The task here is to pick out, from 10 crystals of space group P3m1 that contain tellurium, one with a density of 5.204 g/cm³ to within 0.090 g/cm³. The density is calculated one crystal after another, using PET-OMat-S in UPET.

The candidates, with their mean atomic mass, which is known already:

```
candidate    mean atomic mass (u)
CuSbTe2                     110.1
Zn5HgTe4Se2                  99.7
MnCdTe2                     105.6
Pb3TeSeS                    143.4
Ge3TeSeS                     76.1
Hg2TeS                      140.2
InAuTe2                     141.7
CdHgTeS                     118.2
Sn3TeSeS                     99.1
Zn6TeS5                      56.7
```

Earlier results for crystals of space group P3m1 that contain tellurium show that those with a higher mean atomic mass mostly have a higher density as well. That guides which candidate to try. Pb3TeSeS goes first and comes out at 7.755 g/cm³. Too high. Going to a lower mean atomic mass, I picked Ge3TeSeS (76.1 u), which gives 5.168 g/cm³. That matches the target of 5.204 g/cm³, and the search is done after two runs.